## Dependence of the mean nearest-neighbour distance of Ge2Bi2Te5 (P-3m1) on biaxial strain in the (0001) plane

For Ge2Bi2Te5 (P-3m1), the biaxial strain in the (0001) plane is varied until the mean nearest-neighbour distance is within 0.002 Å of 3.028 Å. All runs use rev-vdW-DF2 in VASP 6.6.1. Calculations are available only at -2.4, -1.6, -0.8 and 0 %.

Run 1: 0 %, result 3.034 Å.

The current value is too high. Since stretching a crystal usually moves its atoms apart, the next setting is -0.8 %, which gives 3.024 Å. Between -0.8 % and 0 %, which are neighbours in the set of settings, the result crosses 3.028 Å without coming within the tolerance. Closest: -0.8 %, 3.024 Å. Estimated position of 3.028 Å by linear interpolation: about -0.48 %.